Sought: a crystal among 8 films with (010) faces that contain chlorine with a surface energy of 0.119 J/m², to within 0.006 J/m². Calculations use PBEsol in Quantum ESPRESSO, one candidate after another.

From earlier calculations, the mean nearest-neighbour distance of every candidate is already known.

\begin{tabular}{lrrr}
\hline
candidate & crystal structure & film & mean nearest-neighbour distance (Å) \\
\hline
KClO3(010) & P2\_1/m & 11.2 Å & 1.74 \\
Li2AgCl3(010) & Immm & 7.9 Å & 2.53 \\
ZnCl2(010) & Pna2\_1 & 11.7 Å & 2.22 \\
K3Na2Cl5(010) & Immm & 9.1 Å & 2.93 \\
PbCl2(010) & Pnma & 9.0 Å & 2.76 \\
Na2MnCl4(010) & Pbam & 5.9 Å & 2.53 \\
BaCSNCl(010) & P2\_1/m & 11.4 Å & 1.96 \\
Zn2NCl(010) & Pna2\_1 & 3.6 Å & 1.93 \\
\hline
\end{tabular}

The choice rests on earlier results for films with (010) faces that contain chlorine, in which a larger mean nearest-neighbour distance mostly comes with a lower surface energy.

PbCl2(010) comes first. Its surface energy is 0.147 J/m². The result is too high. Next is K3Na2Cl5(010), whose mean nearest-neighbour distance is larger at 2.93 Å, and it gives 0.123 J/m². Its result matches the target of 0.119 J/m² within the tolerance, and the search stops after two runs.